We sought the crystal among 12 crystals that contain tantalum whose density is 11.583 g/cm³, within 0.300 g/cm³. The density was calculated for one candidate at a time with WC in SIESTA. The mean atomic mass of each candidate is already known and is listed below.

```
candidate          structure  mean atomic mass (u)
TaFe3                  Fm-3m                 87.12
ZrTaC2                P4/mmm                 74.05
Cs2TaNbO6               Pmm2                 63.57
TaAlRhRu                P4mm                102.98
Ta2InC              P6_3/mmc                122.18
TaRuGePbO6             F-43m                 65.78
TaPO5                   C2/c                 41.70
Sr2TiTaO6             P4/mmm                 50.01
Ta2AuPd                 Pmmm                166.32
KTaO3       cubic perovskite                 53.61
TiTa3Si8                C222                 67.95
Li2TaNbO6                 C2                 38.37
```

The search is guided by a trend seen in earlier results for crystals that contain tantalum. In these, a higher mean atomic mass is mostly accompanied by a higher density.

1. We started with TiTa3Si8, which gave 7.905 g/cm³.
2. The last result fell short of the target. We therefore moved to a higher mean atomic mass and calculated TaAlRhRu (102.98 u), obtaining 11.779 g/cm³.

It is therefore the crystal that was looked for. The search required two runs.